Runs with PET-OMAD-S in UPET 0.3.1 are used to find the strain along [001] under uniaxial stress at which Ta2O5 (Pmmn) reaches a volume per atom of 13.43 Å³. A deviation of up to 0.03 Å³ is accepted. Calculations are available only at -3, -1.5, +1.5 and +3 %.

Run 1 is at −1.5 % and gives 13.60 Å³.

A result that is too high calls for a change of setting. The change is chosen because stretching a crystal usually gives it more volume. −3 % is taken next. It yields 13.43 Å³. This is within the tolerance. The search ends here.